**Finding the pressure that gives ZrMoSiGe (Pmmm) a target density**

At what pressure does ZrMoSiGe (Pmmm) reach a density of 7.64 g/cm³, to within 0.03 g/cm³? To find out, we run rev-vdW-DF2 calculations in CP2K at several settings. You can choose from 0, 3, 6 and 12 GPa. Other settings cannot be run.

We start at 3 GPa and get 7.24 g/cm³. We know that pressure raises the density. With the current value too low, the workflow steps to 12 GPa and obtains 7.64 g/cm³. The result falls within the tolerance, which completes the search.